Finding a target density among crystals of space group Pnma

We look for a density of 5.6 g/cm³, within 0.2 g/cm³, among 14 crystals of space group Pnma. Each candidate is calculated in turn with PBEsol in VASP 6.6.1.

Each candidate's mean atomic mass is known beforehand:

```
candidate  mean atomic mass (u)
Ba2SiO4                    52.4
LuGaO3                     58.5
FeCoP                      48.6
MnO2                       29.0
CrCoO4                     29.2
YVO3                       37.6
RbPbI3                    134.7
AuAsS                     101.3
Pd3P                       87.6
MnCoN                      42.6
LuPtSi                    132.7
LiMgPO4                    18.0
FeCo2B                     46.1
ZrNiGe                     74.2
```

In previous results for crystals of space group Pnma, the density is mostly higher when the mean atomic mass is higher. That trend guides which candidate to try. The search begins with FeCoP, whose density is 7.7 g/cm³. Since the value lies above the target, we take MnO2, whose mean atomic mass is lower at 29.0 u. Its result is 4.9 g/cm³. A straight line through the last two results puts the target at a mean atomic mass of about 33.9 u. Of the crystals left, YVO3 comes nearest, at 37.6 u, and gives 5.7 g/cm³. So this crystal meets the target 5.6 g/cm³, and no further candidates need to be checked.